Screening crystals of space group P3m1 for a target Young's modulus

Suppose a Young's modulus of 43 GPa is required, within 10 GPa. Which of 13 crystals of space group P3m1 provides it? We calculate candidates one at a time, using UPET with PET-OMat-S. Before starting, we collect the volume per atom of each candidate from earlier calculations in a table.

| candidate | volume per atom (Å³) |
|---|---|
| Hf3W3CN5 | 11.1 |
| TiNbV2N4 | 11.2 |
| ZnCuS2 | 18.9 |
| CoNi4Cu2Pt | 11.9 |
| Co2NiRh | 11.8 |
| NbW2C2N | 10.8 |
| MgHg5S6 | 26.3 |
| AlIn2BAs4 | 24.1 |
| CoNi3Cu8Ag4 | 13.2 |
| FeCuSbAs | 16.9 |
| SiGe4Sn | 25.2 |
| CuAgAu3Sn3 | 22.0 |
| Mg2Zn4SeS5 | 21.7 |

To guide the choice, we use a trend from earlier results for crystals of space group P3m1: those with a larger volume per atom mostly have a lower Young's modulus. Starting with TiNbV2N4, the calculation gives a Young's modulus of 198 GPa. To bring the value down, ZnCuS2 is calculated (volume per atom 18.9 Å³, larger): 62 GPa. Drawing a straight line through the last two points suggests a volume per atom of roughly 20.0 Å³. We take Mg2Zn4SeS5, with 21.7 Å³, and obtain 67 GPa. The value for Mg2Zn4SeS5 went the wrong way, which shows that volume per atom alone does not decide the outcome. We go on. To bring the result down, the search picks a crystal with a larger volume per atom: CuAgAu3Sn3 (22.0 Å³). It gives 43 GPa. So CuAgAu3Sn3 is the answer, with 43 GPa, found after four runs.